Using PET-OMat-S in UPET, I calculate the mean nearest-neighbour distance of one candidate at a time, looking among 12 crystals of space group P4/mmm for a value of 2.45 Å within 0.03 Å.

Each candidate's mean atomic mass is known in advance. The table gives it.

\begin{tabular}{lr}
\hline
candidate & mean atomic mass (u) \\
\hline
LiPd2Bi & 107.2 \\
BaSr2Nb3O9 & 49.0 \\
Al2RhIr & 87.3 \\
Mn3FeNi4 & 56.9 \\
TaRhW2 & 162.9 \\
Sr2SeS & 71.6 \\
MnCo7 & 58.4 \\
BaPd2Sb2 & 118.7 \\
SrCoNO2 & 38.5 \\
Ba2ZrMnO6 & 51.7 \\
Fe6Ni5Pt & 68.6 \\
CrMoN2 & 44.0 \\
\hline
\end{tabular}

For crystals of space group P4/mmm, earlier results show mean atomic mass and mean nearest-neighbour distance mostly rising together: a higher mean atomic mass usually means a larger mean nearest-neighbour distance. I pick candidates accordingly.

1. The first candidate is Sr2SeS, and its mean nearest-neighbour distance comes out as 3.09 Å.
2. The result is above the target. Next is SrCoNO2, whose mean atomic mass is lower at 38.5 u. It gives 2.07 Å.
3. The linear estimate from the last two runs is a mean atomic mass near 50.8 u. The closest remaining candidate is Ba2ZrMnO6, at 51.7 u. It gives 2.19 Å.
4. The result is below the target. Next is Fe6Ni5Pt, whose mean atomic mass is higher at 68.6 u. It gives 2.52 Å.
5. Fitting a straight line to the last two results gives a mean atomic mass of about 65.0 u. The nearest candidate left is MnCo7, at 58.4 u, which gives 2.47 Å.

This crystal fits the requirement. Search complete.